For Ni3PtSi4 (Pm), which biaxial strain in the (010) plane gives a density of 7.63 g/cm³, within 0.01 g/cm³? We answer this with calculations in VASP, using PBE. Only the settings -1.2, 0, +1.2 and +2.4 % are available for calculation.

Starting at 0 %, we obtain 7.70 g/cm³. The current value is too high. It is known that stretching a crystal usually lowers its density, so the appropriate next step is +1.2 %, for which the value is 7.63 g/cm³. That is close enough to the target to count, and the search ends here.